Calculations at the PBE+D3(BJ) level in CP2K were used to locate the biaxial strain in the (111) plane at which Cd4Te3Se (P-43m) attains a density of 5.63 g/cm³, to within 0.02 g/cm³. Runs can be carried out only at -3, -1.5, 0, +1.5 and +3 %, with no intermediate settings.

The first run, at -3 %, gives 5.84 g/cm³. With the current value too high, the choice of the next setting follows from the fact that stretching a crystal usually lowers its density. Accordingly, -1.5 % is calculated next and yields 5.74 g/cm³.

From a straight line through the last two points, the target should lie at roughly +0.2 %. The run at 0 %, the nearest setting available, yields 5.64 g/cm³. The result lies close enough to 5.63 g/cm³ to fall within the tolerance, and no further runs are needed.

A full record of these runs, arranged in the order in which they were performed, is given in the table that follows.

```
strain (%)  density (g/cm³)
-3                     5.84
-1.5                   5.74
0                      5.64
```